Question: at which biaxial strain in the (110) plane does the band gap of SiO2 (rutile) reach 5.183 eV, within 0.090 eV? The answer is obtained from LDA calculations in Quantum ESPRESSO 7.5. The calculations used structures previously relaxed with PBEsol. Calculations are available only at 0, +1.5, +3 and +4.5 %.

Run 1: 0 %, result 5.382 eV. Run 1 was placed at a boundary setting and returned a value above the target. All remaining candidates lie on one side of it. The next run, at +3 %, returned 4.422 eV.

With the target between the values at 0 % and +3 %, the next setting is +1.5 %, giving 4.907 eV. The target 5.183 eV lies between the results for 0 % and +1.5 %, which are adjacent settings. Neither is within the tolerance. Of the two, 0 % is closer (5.382 eV). A straight line between them gives about +0.6 % for the target.